# Search among crystals of three elements for a target minimum direct gap

The aim was to find which of 16 crystals of three elements had a minimum direct gap of 4.608 eV, within 0.200 eV. The minimum direct gap was calculated for one candidate at a time with HSE06 in VASP 6.6.1. Before these calculations, the structures were relaxed with r2SCAN.

The mean atomic mass of each candidate was already known and is listed below.

| candidate | structure | mean atomic mass (u) |
|---|---|---|
| Mg3Zn2O5 | Immm | 28.37 |
| MnSiO3 | R-3 | 26.20 |
| Ge3Bi2O9 | P6_3/m | 55.70 |
| TlPbI3 | Pnma | 158.46 |
| Zr3HfO8 | Amm2 | 48.35 |
| Cs2TeCl6 | Fm-3m | 67.35 |
| GaAlAs2 | P3m1 | 61.64 |
| Sc4InN5 | Immm | 36.47 |
| ScGaO3 | R-3c | 32.54 |
| Ca2SiO4 | I4/mmm | 24.61 |
| InCuSe2 | P-4m2 | 84.08 |
| CsGeBr3 | cubic perovskite | 89.05 |
| ScAl2N3 | Immm | 23.49 |
| MgCdO2 | I-42d | 42.18 |
| Zr2CN4 | P-3m1 | 35.78 |
| Ge5Te3Se2 | R-3m | 90.39 |

Among crystals of three elements, a higher mean atomic mass had mostly gone with a smaller minimum direct gap in earlier results. The search used this as a guide, within crystals of three elements only. First, Zr3HfO8 was calculated. Its minimum direct gap came out as 5.897 eV. The result lay above the target. The next candidate, Cs2TeCl6, had a higher mean atomic mass (67.35 u) and gave 3.696 eV. Linear estimate of the mean atomic mass at the target: about 59.48 u. Nearest remaining candidate: GaAlAs2 (61.64 u). Result: 1.619 eV. The rule of thumb failed for GaAlAs2, whose result lay further from the target. The mean atomic mass was therefore not the whole story, and the search proceeded. Since the value fell short of the target, Ge3Bi2O9 was chosen for its lower mean atomic mass of 55.70 u. Its result was 4.486 eV. It matched 4.608 eV within the tolerance, which identified it as the crystal looked for. The search took four runs.